Among 12 crystals that contain strontium, we look for one whose longitudinal speed of sound is 4.533 km/s, to within 0.090 km/s. Each candidate is calculated in turn with PBE, using SIESTA 5.4.2.

For every candidate the mean atomic mass is already known, and the table below lists it.

\begin{tabular}{lr}
\hline
candidate & mean atomic mass (u) \\
\hline
SrCdPCl (Pmm2) & 66.61 \\
SrZnO2 (P4/mmm) & 46.25 \\
SrCd (CsCl type) & 100.02 \\
SrCuO2 (P4/mmm) & 45.79 \\
SrCaAsBr (P4/mmm) & 70.63 \\
Sr2Ca2AsPBr2 (I4/mmm) & 65.14 \\
SrTi2SnO6 (Fm-3m) & 39.81 \\
SrPbO2 (P4/mmm) & 81.70 \\
Sr6BiSbN2 (Fm-3m) & 88.45 \\
Sr4As2O (I4/mmm) & 73.76 \\
SrSe (rock salt) & 83.30 \\
SrCdF4 (R-3m) & 46.00 \\
\hline
\end{tabular}

For crystals that contain strontium, previous results indicate that the mean atomic mass and the longitudinal speed of sound tend to move in opposite directions, those with a higher mean atomic mass mostly having a lower longitudinal speed of sound. We use this to pick candidates. The first candidate is SrSe, whose longitudinal speed of sound comes out as 4.222 km/s. The value falls short, so we pick SrPbO2, whose mean atomic mass is lower at 81.70 u. It yields 4.496 km/s. The result meets the target of 4.533 km/s within the tolerance, and this crystal is the one sought.